**The in-plane stress of Ba2TiSnO6 (Fm-3m) as a function of biaxial strain in the (001) plane**

We look for the biaxial strain in the (001) plane at which the in-plane stress of Ba2TiSnO6 (Fm-3m) reaches 4.055 GPa, within 0.500 GPa, using PET-OMAD-S in UPET 0.3.1. We can run at -2, -1, +1 and +2 % only.

The first run, at +1 %, gives 2.947 GPa. The value so far is too low. Since more stretching needs more tensile stress, the next run uses +2 %, which gives 5.610 GPa. Since 4.055 GPa falls between the results for the neighbouring settings +1 % and +2 %, and neither is within the tolerance, the search stops here. The nearer result is that of +1 %, 2.947 GPa. A straight line between the two reaches the target at roughly +1.4 %.